The question is at which share of S replaced by Te the lattice parameter c of SiS2 (Ibam) reaches 5.624 Å, within 0.050 Å. Calculations with optPBE-vdW in VASP answer it. Calculations are available only at 0, 25, 50, 75 and 100 %.

At 25 %, the first run yields 5.793 Å. This is too high, and a single run does not show which way to go, so a second run is made at 50 %. It gives 5.988 Å.

A linear estimate from the last two runs puts the target near 3 %. The closest setting available is 0 %, which gives 5.603 Å. The result meets the target of 5.624 Å within the tolerance, so the search stops here.